This section determines, by calculation with PBEsol in Quantum ESPRESSO, the pressure that gives NaCl (rock salt) a volume per atom of 20.42 Å³ to within 0.20 Å³. At settings other than 0, 2, 4, 6 and 8 GPa, no runs could be done.

Starting at 0 GPa, one obtains 21.94 Å³. It is known that pressure lowers the volume per atom. With the current value too high, the search therefore moves to 2 GPa, where the result is 20.55 Å³. This result is close enough to the target of 20.42 Å³, so the search stops here, after two runs in total.